The task in this entry is to find the biaxial strain in the (0001) plane at which the in-plane stress of Ta2NbN3 (P-6) comes to -5.356 GPa, with a tolerance of 0.500 GPa. I use SevenNet-l3i5 in SevenNet. Calculations can be done at -1, -0.5, +0.5 and +1 % and at no other settings.

The run at +0.5 % comes first and gives 2.678 GPa.

I next try -1 %, because the current value is too high and more stretching needs more tensile stress. The run gives -5.306 GPa. This result lies close enough to -5.356 GPa, and the search ends after two runs.